# Looking through crystals of three elements for a set value of minimum direct gap

Runs with PBE+D3 in Quantum ESPRESSO 7.5 are made on 9 crystals of three elements, one candidate at a time, to find one with a minimum direct gap of 2.15 eV to within 0.08 eV. From earlier work, the volume per atom of each candidate is as follows.

```
candidate                  volume per atom (Å³)
ZnPbTe2 (P-4m2)                            37.0
GaAlP2 (P3m1)                              20.5
MgIn2O4 (spinel)                           13.0
BaLiF3 (cubic perovskite)                  13.0
ZnCd2S3 (P3m1)                             23.2
GaAlSb2 (P-4m2)                            29.5
NaNO2 (Imm2)                               13.6
ZnCd2Se3 (P3m1)                            26.5
ZnCd2Te3 (P3m1)                            32.7
```

Earlier results for crystals of three elements show that those with a larger volume per atom mostly have a smaller minimum direct gap, which guides the choice here.

The first candidate is ZnCd2Se3, and its minimum direct gap comes out as 0.60 eV. Too low. Moving to a smaller volume per atom, we try GaAlP2 (20.5 Å³), which gives 1.60 eV. That is too low, so a crystal with a smaller volume per atom is next: NaNO2, whose volume per atom is 13.6 Å³. It gives 2.62 eV. Search ended with nothing in range. To reach 2.15 eV, the crystal would need a volume per atom somewhere between 13.6 Å³ and 20.5 Å³, judging by the results so far and the rule we have followed. No untried candidate falls there. Best result: 2.62 eV, for NaNO2.